This section looks for a density of 4.0 g/cm³ among 13 crystals that contain tellurium, with a tolerance of 0.1 g/cm³. Calculations use PBE in SIESTA and are done one by one. Known values of the mean atomic mass for all candidates:

| candidate | structure | mean atomic mass (u) |
|---|---|---|
| Cd6TeSeS4 | P3m1 | 84 |
| Mg3CdCu2Te6 | Pm | 90 |
| Cd3TeSeS | Imm2 | 96 |
| MgCd2HgTe4 | Cm | 120 |
| ZrVTeS7 | P1 | 49 |
| Mg4TeSeS2 | Cmmm | 46 |
| LaGa3Te4 | I422 | 107 |
| Zn4PtTe4Se | P4mm | 105 |
| GeBi2Te3Se | Imm2 | 136 |
| InTe | rock salt | 121 |
| SrLi4Te2Br2 | P4/mmm | 59 |
| Cd4Te3S | Pm | 108 |
| GaTe | CsCl type | 99 |

The choice is guided by earlier results for crystals that contain tellurium. In these, the density is mostly higher where the mean atomic mass is higher.

First candidate: GeBi2Te3Se. Result: 6.5 g/cm³. The result exceeds the target. We move to Cd6TeSeS4, with a lower mean atomic mass of 84 u, and get 5.0 g/cm³. Drawing a straight line through the last two results gives a mean atomic mass near 49 u. Next is ZrVTeS7, with 49 u. It gives 4.0 g/cm³. This crystal matches the target. No further candidates are needed.